# Finding the pressure that gives Sc2SeO2 (I4/mmm) the wanted volume per atom

For Sc2SeO2 (I4/mmm), the volume per atom should come to 13.7 Å³, within 0.1 Å³, and the task is to find the pressure that does this. Calculations are made with PBEsol in VASP 6.6.1. The setup allows runs at 0, 3, 6 and 9 GPa, with no settings in between or beyond these.

I start at 3 GPa, which gives 14.1 Å³.

The value so far is too high. Since pressure lowers the volume per atom, the next run moves to 9 GPa, which gives 13.4 Å³.

The straight line through the two latest points crosses the target at roughly 6.4 GPa. At 6 GPa, the nearest setting, the value is 13.7 Å³.

This meets the target of 13.7 Å³ within the tolerance, which ends the search.